Finding the biaxial strain in the (001) plane that gives SiO2 (rutile) a target band gap

The study seeks the biaxial strain in the (001) plane at which SiO2 (rutile) has a band gap of 5.23 eV, within 0.02 eV. We run PBEsol in FLEUR to find it. Before these calculations, we relax the crystal structures with PBE. Runs are available at -1.5, -0.75, 0, +0.75 and +1.5 % and at no other setting.

At 0 %, the first calculation yields 4.99 eV. The first value falls below the target, and a single run leaves the direction open. A run at +1.5 % gives 4.78 eV. The last two runs define a straight line that hits the target at about -1.71 %. We calculate at the nearest available setting, -1.5 %, which gives 5.23 eV. This is within the tolerance, so the search ends.

The next table gives each run from the description above in its original order.

```
strain (%)  band gap (eV)
0                    4.99
1.5                  4.78
-1.5                 5.23
```